Search among crystals of three elements for a set transverse speed of sound

There are 15 crystals of three elements. We need one with a transverse speed of sound of 2.6 km/s within 0.1 km/s. Each candidate is run separately with PBEsol in VASP 6.6.1.

Mean nearest-neighbour distance for each candidate, known from earlier calculations:

```
candidate,mean nearest-neighbour distance (Å)
NaAlSe2 (I-42d),2.5163
Na4ICl3 (Pm-3m),2.9279
Ga4SeS3 (Pm),2.3376
Sn2SbCl (P-6m2),3.0712
LiCoO2 (R-3m),1.9513
HgZnTe2 (P6_3mc),2.6793
Sc3HfB8 (P6/mmm),2.0382
Ga4SbN3 (P-43m),2.1023
MgZn3Se4 (P3m1),2.4543
ZnSnAs2 (P-4m2),2.4919
BaLiP (P6_3/mmc),2.8390
InCuSe2 (I-42d),2.4518
HgPbS2 (P4/mmm),2.8321
Sn4TeSe3 (Cmmm),2.9848
Al2CoCu (Cmme),2.4815
```

In earlier results for crystals of three elements, mean nearest-neighbour distance and transverse speed of sound mostly move in opposite directions. A larger mean nearest-neighbour distance points to a lower transverse speed of sound. The next candidate is picked on that basis.

Na4ICl3 is calculated first and gives 2.2 km/s. Too low. Next is a crystal with a smaller mean nearest-neighbour distance: HgPbS2, at 2.8321 Å. It gives 1.7 km/s. HgPbS2 went the wrong way. So the mean nearest-neighbour distance is not all that counts. We go on. Since the value falls short, a candidate with a smaller mean nearest-neighbour distance comes next. That is NaAlSe2 (2.5163 Å), which gives 1.7 km/s. The value falls short. A crystal with a smaller mean nearest-neighbour distance should help. Ga4SeS3, at 2.3376 Å, gives 1.7 km/s. Too low. We choose Sc3HfB8, with a smaller mean nearest-neighbour distance of 2.0382 Å. It gives 6.2 km/s. Too high. We choose Ga4SbN3, with a larger mean nearest-neighbour distance of 2.1023 Å. It gives 2.6 km/s. The target was 2.6 km/s. This crystal meets it, so the search stops.